On the biaxial strain in the (0001) plane at which ZnGaPS (R3m) attains a set density

The biaxial strain in the (0001) plane is to be found at which ZnGaPS (R3m) has a density of 4.16 g/cm³, within 0.01 g/cm³. Calculations are done with r2SCAN in GPAW. Only the settings -1.5, -1, -0.5 and 0 % can be used for runs.

A first run at 0 % gives 4.10 g/cm³. The value so far is too low. Since stretching a crystal usually lowers its density, -1 % was run next. It gave 4.16 g/cm³. This is within the tolerance of the target, and the search ends.